The question here is the pressure at which the volume per atom of LaScO3 (P3m1) comes to 13.263 Å³, within 0.020 Å³. It is answered by calculations with WC in GPAW 26.7.0. Calculations can be done at 0, 1.5, 3 and 4.5 GPa and at no other setting.

The first value, obtained at 0 GPa, is 13.572 Å³. It is known that pressure lowers the volume per atom. With the current value too high, the search continues at 1.5 GPa, which yields 13.411 Å³. The last two runs, joined by a straight line, point to about 2.9 GPa. At 3 GPa, the nearest setting available, the result is 13.263 Å³. The result lies close enough to 13.263 Å³, so the search stops after three runs.